**Biaxial strain in the plane normal to [001] required for a target shortest interatomic distance in AgI (wurtzite)**

The question here is at which biaxial strain in the plane normal to [001] the shortest interatomic distance of AgI (wurtzite) reaches 2.797 Å, within 0.002 Å. Calculations with PBEsol in the unnamed plane-wave code are used to answer it. The available settings are limited to -3.74, -1.53, -0.27, 0 and +0.44 %, and no runs are possible between or beyond them.

The first run, at 0 %, gives 2.792 Å.

With the result too low, the choice of the next setting follows from the fact that stretching a crystal usually moves its atoms apart. Running +0.44 % gives 2.796 Å.

That result is close enough to 2.797 Å, and the search stops.